Finding the share of Cd replaced by Mg at which CdTe (zinc blende) reaches a target effective hole mass

Target: an effective hole mass of 0.34 mₑ ± 0.01 mₑ for CdTe (zinc blende). Runs with PBEsol in VASP 6.6.1 vary the share of Cd replaced by Mg until the target is met. Runs are possible only at 0, 25, 50, 75 and 100 %.

The first run, at 100 %, gives 0.40 mₑ. The first run sits at an end of the available range, and its value is too high. This leaves settings on one side only. The next run uses 50 % and gives 0.28 mₑ.

The last two runs, joined by a straight line, point to about 75 %. The next run, at 75 %, the nearest available setting, gives 0.34 mₑ. With this result inside the tolerance, the search ends. It takes three runs in all.